The aim was a volume per atom of 13.659 Å³ for LiInO (P4/mmm), to within 0.020 Å³, by adjusting the biaxial strain in the (110) plane. The calculations used PET-OMAD-S in UPET 0.3.1. Runs are possible at 0, +1.5, +3 and +4.5 % and at no other settings.

At 0 %, the calculation gives 13.235 Å³. Because stretching a crystal usually gives it more volume, and the current value is too low, the appropriate next step is +3 %. The run there gives 13.495 Å³.

A straight line through the last two runs reaches the target at about +4.9 %. The nearest available setting is +4.5 %, which gave 13.660 Å³. This agrees with 13.659 Å³ within the tolerance, so no further runs are needed.